For GeTe (R3m), the pressure was sought at which the lattice parameter c equals 10.19 Å, within 0.02 Å. The answer was obtained from PBEsol calculations in VASP. No runs can be made at settings other than 0, 1.5, 3 and 6 GPa.

A first run was made at 0 GPa and gave 10.48 Å.

So far the value is too high. The next setting, 3 GPa, was picked on the side indicated by the fact that pressure usually shortens the lattice parameters, and it gave 10.19 Å. With this result the target of 10.19 Å is reached within the tolerance, and the search was ended after two runs.